Goal: a band gap of 1.66 eV for Ga4Se3S (P3m1), within 0.03 eV, by choice of biaxial strain in the (0001) plane. The runs are done with r2SCAN+D3(BJ) in GPAW 26.7.0. The calculations can be set up for the following settings and no others: -4.5, -3, -1.5 and 0 %.

At 0 %, the first calculation yields 1.38 eV. The first result, taken at an end of the range, was too low. This leaves only one direction open. Running with -1.5 % gives 1.64 eV. The deviation from the target of 1.66 eV is within the tolerance, so no further runs are needed.